Finding the thickness of a film with (110) faces at which ZrHfC2 (P4/mmm) reaches a target work function

We sought the thickness of a film with (110) faces at which the work function of ZrHfC2 (P4/mmm) reaches 3.87 eV, within 0.05 eV, using PBEsol calculations in Quantum ESPRESSO 7.5. Only the settings 4.6, 7, 9.3 and 11.6 Å are accessible in the present set of runs.

The first run, at 9.3 Å, gives 4.10 eV.
Being too high, the result alone does not indicate the way to go, so we tried 11.6 Å next and obtained 4.20 eV.
The last step went the wrong way, so the next run was made on the other side, at 4.6 Å. It gives 3.11 eV.
Bracketed between 4.6 Å and 9.3 Å, the target was approached with a run at 7 Å, which gives 3.89 eV.
The result agrees with the target of 3.87 eV within the tolerance, so the search stopped here.

A full record of the runs, kept in the order of execution, is given in the table below.

```
thickness (Å)  work function (eV)
9.3                          4.10
11.6                         4.20
4.6                          3.11
7                            3.89
```